# Matching a wanted effective hole mass across crystals of four elements

Calculations with LDA in SIESTA, one candidate at a time, look for an effective hole mass of 0.610 mₑ within 0.090 mₑ among 14 crystals of four elements. Geometries come from a relaxation with PBE. Each candidate's minimum direct gap is already known from earlier calculations:

```
candidate           minimum direct gap (eV)
YScAl2N4 (Pmm2)                       0.822
ZrHfSi2O8 (I-4m2)                     4.811
Sc2AlGaN4 (Cm)                        1.413
YAlGaN3 (Cm)                          2.437
Ga3In3WO12 (R3)                       1.965
Al3Ga2Sb4As (Imm2)                    0.389
SrTiAl2O6 (P4/mmm)                    0.831
Ba2SrTi3O9 (Pm)                       2.719
YAlIn2N4 (Cm)                         0.935
Y2Sc2GaN5 (R3m)                       1.076
Tl2CdSnTe4 (I-42m)                    0.495
Sc2AlInN4 (Cm)                        1.512
ZrSi2GeO8 (I-4m2)                     0.953
AlGa7As5P3 (Cm)                       0.668
```

Among crystals of four elements, those with a larger minimum direct gap have mostly had a larger effective hole mass in earlier results, which guides the search. For YScAl2N4, the first candidate, effective hole mass is 0.414 mₑ. Below the target, so a larger minimum direct gap is tried next. Y2Sc2GaN5, at 1.076 eV, gives 0.592 mₑ. This crystal is the one looked for, and the search ends here.